# Density of BeO (P4_2/mnm) as a function of biaxial strain in the (001) plane

Which biaxial strain in the (001) plane gives BeO (P4_2/mnm) a density of 2.858 g/cm³, within 0.009 g/cm³? Runs with r2SCAN in the unnamed code settle it. The available settings are -2, -1, 0, +1 and +2 %, and no others can be run.

At 0 % the result is 2.921 g/cm³. So far the result is too high. Because stretching a crystal usually lowers its density, the search moves to +1 %, which gives 2.877 g/cm³. The last step went the right way but not far enough. At +2 %, further on, the result is 2.832 g/cm³. No setting meets the target. +1 % and +2 % are neighbours, and the target lies between their results, but neither is within the tolerance. The closest is +1 %, with 2.877 g/cm³. A straight line between the two results reaches 2.858 g/cm³ at about +1.4 %.